Calculations with PBEsol in Quantum ESPRESSO 7.5, one candidate at a time, should find which of 13 crystals of space group R3m that contain selenium has a density of 5.07 g/cm³ within 0.06 g/cm³. For every candidate, we already know the mean atomic mass, listed here:

\begin{tabular}{lr}
\hline
candidate & mean atomic mass (u) \\
\hline
MgZn4Te2Se3 & 77.8 \\
Zn3Cd2Se2S3 & 67.5 \\
Zn3Cd5Se7S & 83.9 \\
AlTlSeS & 85.6 \\
AlCdSbSe & 85.0 \\
Cd5Se4S & 91.0 \\
Zn3CdSeS3 & 60.5 \\
InCdSbSe & 107.0 \\
Cd2SeS & 84.0 \\
Cd5SeS4 & 76.9 \\
Cd5Te4Se & 115.1 \\
GaCdSbSe & 95.7 \\
AuSbTeSe & 131.3 \\
\hline
\end{tabular}

Among crystals of space group R3m that contain selenium, a higher mean atomic mass mostly goes with a higher density, as earlier results show. The search uses this to choose its candidates.

1. A first calculation for Zn3Cd5Se7S yields 5.47 g/cm³.
2. A lower mean atomic mass should bring the value down, so we try Cd5SeS4 (76.9 u) and find 5.02 g/cm³.

With this result, the search has found the crystal it needs.